**Tuning the density of AlRu (CsCl type) through the pressure**

We look for the pressure that brings the density of AlRu (CsCl type) to 8.424 g/cm³ (tolerance 0.010 g/cm³), calculating with LDA in Quantum ESPRESSO 7.5. Calculations can be done at 0, 2.5, 5 and 7.5 GPa and at no other setting.

The search begins at 0 GPa, with a result of 8.245 g/cm³. The value so far is too low. Since pressure raises the density, the next setting to try is 2.5 GPa. It gives 8.332 g/cm³. The linear estimate from the last two runs is about 5.1 GPa. The closest available setting is 5 GPa, and it gives 8.417 g/cm³. That is within the tolerance, so the search stops here.